Search over share of Cu replaced by Pt for a specified mean nearest-neighbour distance of Cu (fcc)

The question is at which share of Cu replaced by Pt the mean nearest-neighbour distance of Cu (fcc) reaches 2.753 Å, within 0.010 Å. Calculations with PBEsol in GPAW are used to answer it. The accessible settings are limited to 0, 25, 50, 75 and 100 %, and the answer is therefore confined to these values.

The initial run at 25 % returned 2.601 Å.

The value falls short of the target, and one run alone does not indicate the direction. A second run at 75 % gave 2.720 Å.

A straight line through the last two runs reaches the target at about 89 %. The nearest available setting, 100 %, gave 2.771 Å.

No available setting gives a result within the tolerance. The two settings on either side of the target of 2.753 Å are 75 % and 100 %, and the closer of them is 100 %, which gave 2.771 Å. Linear interpolation between their results indicates a setting of about 91 %.